# Which of the crystals of space group C2/m meets a target maximum zone-centre phonon frequency without LO shift?

From a pool of 14 crystals of space group C2/m, one candidate at a time is calculated with LDA in the unnamed code, with the goal of finding a maximum zone-centre phonon frequency without LO shift of 506.9 cm⁻¹ to within 20.0 cm⁻¹. The table below gives the volume per atom of each candidate, taken from previous calculations.

| candidate | volume per atom (Å³) |
|---|---|
| Zn3CdO4 | 10.13 |
| Zn3SnO4 | 11.37 |
| Ta2Nb4C3 | 13.51 |
| Mg3Al4 | 18.10 |
| Cu3Au4PdSn4 | 17.42 |
| Ti6C5N | 9.56 |
| HfCd2SnO6 | 12.02 |
| Ti4VCrC4 | 10.62 |
| Ti2NbN3 | 9.52 |
| CaZn3O4 | 10.18 |
| HfSiGe2O8 | 9.45 |
| Ga3InCu4O8 | 11.19 |
| SiGe3 | 21.48 |
| Co3Ni2Si10 | 12.33 |

Among crystals of space group C2/m, previous calculations show that a larger volume per atom generally accompanies a lower maximum zone-centre phonon frequency without LO shift. The selection is informed by this correlation. The search starts with Cu3Au4PdSn4, yielding 201.5 cm⁻¹. With the value too low, a smaller volume per atom is sought, and Zn3SnO4 (11.37 Å³) is selected. It returns 494.6 cm⁻¹. Agreement with 506.9 cm⁻¹ is achieved within the tolerance, identifying this crystal as the one sought.